Finding the pressure that gives Bi2TeO2 (R3m) the wanted lattice parameter a

Here the target is a lattice parameter a of 3.852 Å for Bi2TeO2 (R3m), within 0.002 Å, and the quantity we vary is the pressure. Calculations are done with rev-vdW-DF2 in VASP 6.6.1. Keep in mind that calculations are available only at 0, 2, 4, 6 and 8 GPa, so the answer has to be one of these settings.

The calculation at 8 GPa comes out at 3.805 Å. So far the result is too low. Recall that pressure usually shortens the lattice parameters. Following that, we try 6 GPa next and obtain 3.815 Å. Fitting a straight line to the last two results suggests −1.4 GPa. Rounding to the nearest available setting, we run 0 GPa and get 3.852 Å. That is within the tolerance, which ends the search after three runs.